For In4AsP3 (Amm2), the aim is a volume per atom of 22.952 Å³, within 0.300 Å³. The question is what share of In replaced by Ga gets there, and PBE calculations in VASP answer it. The search is confined to 0, 25, 50, 75 and 100 %, as these are the only settings at which runs can be made.

A first calculation is made at 50 %. It returns 24.265 Å³. The value is above the target. With a single point the direction is unclear, so the next run is at 25 %, giving 25.752 Å³.

By a linear estimate from the last two runs, the target lies near 72 %. The run at 75 %, the nearest setting available, gives 22.925 Å³. This lands close enough to the target of 22.952 Å³, and the search stops there.

Laid out in order, the runs described above look like this.

| share replaced (%) | volume per atom (Å³) |
|---|---|
| 50 | 24.265 |
| 25 | 25.752 |
| 75 | 22.925 |